### Finding the share of Fe replaced by Ru at which MnFeAs (P-62m) reaches a target net spin moment per atom

We seek the share of Fe replaced by Ru at which the net spin moment per atom of MnFeAs (P-62m) reaches 1.326 μB within 0.008 μB, using calculations with PBE in GPAW 26.7.0. Computations were restricted to 0, 33.3, 66.7 and 100 %.

Starting at 0 %, the result is 1.480 μB. With the first run at an end of the range and its value too high, the remaining candidates all lie on one side. 66.7 % comes next and yields 1.362 μB. A linear estimate from the last two runs puts the target at about 87 %. The nearest setting available is 100 %, which gives 1.329 μB. This meets the target within tolerance, which ends the search.

The following table collects all runs from the preceding description, in the order in which they were made.

| share replaced (%) | net moment per atom (μB) |
|---|---|
| 0 | 1.480 |
| 66.7 | 1.362 |
| 100 | 1.329 |